### Screening crystals that contain nitrogen for a target minimum direct gap

Using PySCF with RPBE, we screen 12 crystals that contain nitrogen one by one for a minimum direct gap of 2.5 eV within 0.1 eV. The underlying crystal structures were obtained by relaxation with PBE. The table gives the known mean atomic mass of every candidate.

```
candidate          mean atomic mass (u)
ScAl3Ga2N6 (P3m1)                    29
Al2InN3 (Cmc2_1)                     35
YScGaN3 (P3m1)                       41
Sc2InN3 (P-3m1)                      41
AlIn3N4 (P3m1)                       53
YAl3Ga2N6 (P3m1)                     33
YScAlN3 (P3m1)                       34
Sc2GaN3 (P-3m1)                      34
Al3Ga2InN6 (P3m1)                    35
GaN (rock salt)                      42
ScAl2N3 (Cmc2_1)                     23
YAlInN3 (P3m1)                       45
```

Guided by earlier results, in which crystals that contain nitrogen with a higher mean atomic mass mostly show a smaller minimum direct gap, the search proceeds accordingly.

We start with YScGaN3, whose minimum direct gap comes out as 1.9 eV.

To raise the result, the next candidate has a lower mean atomic mass: Al2InN3 at 35 u, yielding 2.3 eV.

Linear estimation suggests a mean atomic mass of about 32 u. Among those left, YAl3Ga2N6 (33 u) is closest, with a result of 2.5 eV.

The search stops here: this is the crystal sought.